Screening crystals that contain phosphorus by Debye temperature

I looked for one of 10 crystals that contain phosphorus with a Debye temperature of 223.44 K within 8.00 K, calculating the candidates one by one with PET-OMAD-S in UPET 0.3.1.

From earlier calculations, the volume per atom of each candidate is as follows:

| candidate | volume per atom (Å³) |
|---|---|
| GaBSbP (R3m) | 18.884 |
| AlGa4P5 (I-4) | 20.180 |
| Li3PSe2S2 (Fmm2) | 20.699 |
| GaInP2 (P-4m2) | 22.669 |
| GaIn2Sb2P (I-4m2) | 29.327 |
| Al3InP4 (R3m) | 21.618 |
| Al2InBiP2 (Cm) | 25.202 |
| Ga5InAs4P2 (Pm) | 22.676 |
| Al3InP4 (Pm) | 21.595 |
| NiP2 (Pa-3) | 13.129 |

Among crystals that contain phosphorus, a larger volume per atom usually goes with a lower Debye temperature, at least in earlier results. That steered which candidates I picked.

The search began with GaInP2, giving 324.62 K. With the result too high, I turned to Al2InBiP2, which has a larger volume per atom (25.202 Å³), and obtained 276.77 K. A linear estimate from the last two points suggests a volume per atom of roughly 28.025 Å³. The closest remaining candidate is GaIn2Sb2P at 29.327 Å³, which gave 229.68 K. This crystal fits the target, so no further candidates needed checking.